This search looks for the shear strain between [100] and [001] that brings the mean nearest-neighbour distance of AlGa2N3 (I-4m2) to 1.9304 Å (tolerance 0.0005 Å). Calculations use CHGNet 0.3.0 in the chgnet package. The available settings are limited to 0, +1.5, +3 and +4.5 %, and the answer must be sought among these.

Starting point 0 %, result 1.9369 Å.

Since the first run already used an extreme setting and its value was too high, the search can only move one way. +3 % is next and gives 1.9306 Å. This falls within the tolerance of the target, and the search ends after two runs.